Our target is a defect formation energy of 0.768 eV, within 0.100 eV, among 14 lithium vacancies. The defect formation energy is calculated one crystal at a time with r2SCAN in VASP.

From earlier calculations we already know the outward shift of the neighbours of each candidate:

\begin{tabular}{lrrr}
\hline
candidate & crystal structure & defect & mean outward shift of neighbours (Å) \\
\hline
Li6VCl8 & Fm-3m & Li vacancy, cell of 29 atoms & 0.064 \\
LiZn3 & P6\_3/mmc & Li vacancy, cell of 23 atoms & -0.043 \\
LiC & Immm & Li vacancy, cell of 31 atoms & 0.061 \\
CaLiP & P-62m & Li vacancy, cell of 26 atoms & -0.012 \\
Li2GePbS4 & I-42m & Li vacancy, cell of 31 atoms & 0.003 \\
Li3Pb & Fm-3m & Li vacancy (next to 4 Li and 4 Pb), cell of 31 atoms & -0.127 \\
Ba3LiN & P6\_3/mmc & Li vacancy, cell of 29 atoms & 0.010 \\
LiC6 & P6/mmm & Li vacancy, cell of 41 atoms & -0.024 \\
LiAlAg2 & Heusler & Li vacancy, cell of 31 atoms & -0.073 \\
LiCoAs & P4/nmm & Li vacancy, cell of 23 atoms & 0.002 \\
LiO & P6\_3/mmc & Li vacancy (site 1 of 2), cell of 31 atoms & 0.081 \\
Li7NbO6 & R3 & Li vacancy (site 2 of 3), cell of 27 atoms & 0.151 \\
Li3In & I4/mmm & Li vacancy (site 2 of 2), cell of 31 atoms & -0.040 \\
Li5Tl2 & R-3m & Li vacancy (site 1 of 3), cell of 27 atoms & -0.032 \\
\hline
\end{tabular}

We can use a trend from earlier results. For lithium vacancies, the defect formation energy is mostly higher where the outward shift of the neighbours is larger. First up is the Li vacancy in Li7NbO6, with a defect formation energy of 4.049 eV. That is too high, so next we take a crystal with a smaller outward shift of the neighbours: the Li vacancy in Li2GePbS4, whose outward shift of the neighbours is 0.003 Å. It gives 3.650 eV. Too high, so we move to a smaller outward shift of the neighbours and try the Li vacancy in Li3Pb (-0.127 Å), which gives 0.715 eV. That is within the tolerance, so the search is over.